Finding a target minimum direct gap among crystals of three elements

One candidate at a time, the minimum direct gap of 9 crystals of three elements is calculated with PBE0 in VASP until one comes to 2.037 eV, within 0.100 eV. The structures used here come from an earlier relaxation with r2SCAN+rVV10. Known values of mean atomic mass for the candidates:

```
candidate         mean atomic mass (u)
SnPb5O8 (P-1)                     91.6
WMo3S8 (Imm2)                     60.7
W3MoTe8 (Imm2)                   139.0
Bi4Te3S3 (C2/m)                  131.5
ZnSn3O4 (P4mm)                    60.7
WMo3Te8 (Imm2)                   124.4
AlBN2 (Pmm2)                      16.5
PtSn3Se8 (P-3m1)                  98.6
GePb5O8 (P-1)                     88.3
```

For crystals of three elements, previous results link a higher mean atomic mass to a smaller minimum direct gap in most cases, which informs the next choice.

Run 1 is Bi4Te3S3. Its minimum direct gap is 0.977 eV. The result falls short of the target. Next is a crystal with a lower mean atomic mass, PtSn3Se8 (98.6 u), which gives 2.239 eV. Since the value is above the target, a candidate with a higher mean atomic mass follows: WMo3Te8, at 124.4 u. Result: 2.037 eV. This is the crystal sought, and the search ends.